### Worked example: the thickness of a film with (100) faces at which Mg3ZnO4 (I4/mmm) reaches a given electron affinity

We wish to know the thickness of a film with (100) faces at which the electron affinity of Mg3ZnO4 (I4/mmm) comes to 2.24 eV, give or take 0.01 eV. Calculations with HSE06@PBE, carried out in GPAW, will settle the question. The crystal structures had been relaxed beforehand with PBE. We are restricted to the settings 4.3, 6.4, 8.5 and 10.7 Å, since runs are possible at these and at no others.

We begin at 10.7 Å and obtain 2.19 eV.

With the first run made at a limit of the range and its value too low, settings on only one side are left for consideration. 8.5 Å is selected next. The result is 2.24 eV.

We are within the tolerance, so the search is complete.